Matching a target minimum direct gap within crystals of space group P6_3/mmc

One candidate at a time, PBEsol runs in Elk look for a crystal among 9 crystals of space group P6_3/mmc with a minimum direct gap of 1.075 eV, within 0.030 eV. All crystal structures had been relaxed with another method, r2SCAN, before these runs.

The mean atomic mass of each candidate is already known:

```
candidate  mean atomic mass (u)
NaBeAs                    35.64
NaBeP                     20.99
KZnP                      45.15
NaBeBi                    80.33
LiNbO2                    32.96
LiO                       11.47
YN                        51.46
Si                        28.09
NaBeSb                    51.25
```

The choice is guided by earlier results for crystals of space group P6_3/mmc: a higher mean atomic mass has mostly come with a smaller minimum direct gap.

Starting with NaBeBi, the calculated minimum direct gap is 0.696 eV. Since the result falls short of the target, the next candidate is chosen with a lower mean atomic mass. This is YN, with a mean atomic mass of 51.46 u, and its calculation yields 0.902 eV. Linear estimate: a mean atomic mass of about 27.21 u. Nearest remaining candidate Si (28.09 u), result 0.966 eV. To go up, the next choice is NaBeP, whose mean atomic mass of 20.99 u is lower. It gives 1.718 eV. Outcome: none. By the search rule and the results so far, the mean atomic mass should lie between 20.99 u and 28.09 u. No remaining candidate has a mean atomic mass in that interval. The nearest value came from Si (0.966 eV).